# Tuning the entropy at 298 K of HfB2 (P6/mmm) by share of Hf replaced by V

Using PET-OMAD-S in UPET 0.3.1, we search for the share of Hf replaced by V that gives HfB2 (P6/mmm) an entropy at 298 K of 13.50 J/(K·mol of atoms), within 0.20 J/(K·mol of atoms). Only the settings 0, 33.3, 66.7 and 100 % were available for the calculations.

Starting with 66.7 %, we get 11.88 J/(K·mol of atoms). The value is below the target. With only one run we cannot tell which direction helps, so we try 0 % as well, which gives 15.21 J/(K·mol of atoms). The straight line through the last two points meets the target at roughly 34 %. At 33.3 %, the closest available setting, the result is 13.57 J/(K·mol of atoms). Since the result now agrees with the target within the tolerance, no further runs are needed.